A search over the biaxial strain in the (001) plane for a wanted strain normal to the plane of ScGeSbTe4 (I-4m2)

Target: a strain normal to the plane of -0.14 % for ScGeSbTe4 (I-4m2), within 0.03 %, reached by adjusting the biaxial strain in the (001) plane. Method: PET-OMAD-S, in UPET 0.3.1. Calculations are available only at the following settings: -1.5, -0.75, +0.75 and +1.5 %.

We begin at -0.75 %, which yields 0.13 %. The present result is too high, and a crystal that is stretched in a plane usually gets thinner across it. This points to +1.5 % as the next setting. There the value comes out at -0.29 %. The last two runs, joined by a straight line, point to roughly +0.70 %. The closest setting that can be used is +0.75 %, and it yields -0.14 %. The result lies close enough to the target of -0.14 %, and the search stops after three runs.

For reference, every run from the steps above is collected here in the order it was made.

| strain (%) | normal strain (%) |
|---|---|
| -0.75 | 0.13 |
| 1.5 | -0.29 |
| 0.75 | -0.14 |